We sought the share of Ag replaced by Zn at which the lattice parameter b of Ag3Sb (Pmm2) reaches 4.610 Å, within 0.010 Å, using r2SCAN calculations in VASP 6.6.1. Within this study, runs can be made at 0, 4.17, 8.33 and 16.67 % and at no other setting.

Our initial setting of 0 % gives 4.719 Å.

8.33 % was tried next, because the first run, made at the end of the range of settings, gave a value that was too high and left candidates on one side only. It gave 4.588 Å.

Between 0 % and 8.33 % the result crosses the target. At 4.17 %, the next run gives 4.651 Å.

Between the adjacent settings 4.17 % and 8.33 % the result passes through the target of 4.610 Å, yet neither falls within the tolerance. 8.33 % gives the nearest value, 4.588 Å. Interpolating linearly, the target would be met at about 6.9 %.

A full record of the runs, kept in the order of execution, is given in the table below.

```
share replaced (%)  b (Å)
0                   4.719
8.33                4.588
4.17                4.651
```